# A search among crystals of two elements for a given maximum zone-centre phonon frequency without LO shift

Goal: find, among 13 crystals of two elements, a crystal whose maximum zone-centre phonon frequency without LO shift is within 10 cm⁻¹ of 210 cm⁻¹. The maximum zone-centre phonon frequency without LO shift of each candidate is calculated separately with SG4 in VASP 6.6.1.

The candidates and their mean nearest-neighbour distances, as obtained in earlier calculations, are as follows.

| candidate | structure | mean nearest-neighbour distance (Å) |
|---|---|---|
| PbTe | rock salt | 3.211 |
| AlP | P6_3/mmc | 2.341 |
| HgTe | zinc blende | 2.821 |
| AgPt3 | Cu3Au type | 2.782 |
| NiSn | NiAs type | 2.549 |
| RhSn | NiAs type | 2.662 |
| AlSb | Cmcm | 2.802 |
| GaAs | zinc blende | 2.447 |
| AlGa | Cmcm | 2.694 |
| PdSn | NiAs type | 2.721 |
| AuSn | NiAs type | 2.807 |
| GeO2 | P3_121 | 1.750 |
| ZnS | wurtzite | 2.319 |

Among crystals of two elements, a larger mean nearest-neighbour distance has mostly gone with a lower maximum zone-centre phonon frequency without LO shift in earlier results, and the search uses this as a guide.

The first candidate is ZnS, with a maximum zone-centre phonon frequency without LO shift of 336 cm⁻¹. The result exceeds the target. Moving to a larger mean nearest-neighbour distance, we take NiSn (2.549 Å), which gives 264 cm⁻¹. Linear estimate from the last two results: a mean nearest-neighbour distance of about 2.721 Å. Nearest remaining candidate: PdSn (2.721 Å). Result: 223 cm⁻¹. Joining the last two results by a straight line gives a mean nearest-neighbour distance of roughly 2.776 Å. Among those left, AgPt3 is nearest at 2.782 Å. It yields 208 cm⁻¹. This is the crystal the search was looking for.